# GaN (wurtzite): dependence of the volume per atom on biaxial strain in the (11-20) plane

Target: a volume per atom of 11.951 Å³ (tolerance 0.030 Å³) for GaN (wurtzite), adjusted through the biaxial strain in the (11-20) plane. Method: PET-OMat-S, UPET. The computed settings are restricted to 0, +1.2, +2.4 and +3.6 %.

The initial calculation at +3.6 % yields 12.416 Å³.

The value obtained so far is too high, and stretching a crystal usually gives it more volume. The search therefore moved to +1.2 %, where the result is 11.967 Å³. The deviation from the target of 11.951 Å³ is within the tolerance, and the search ends after two runs.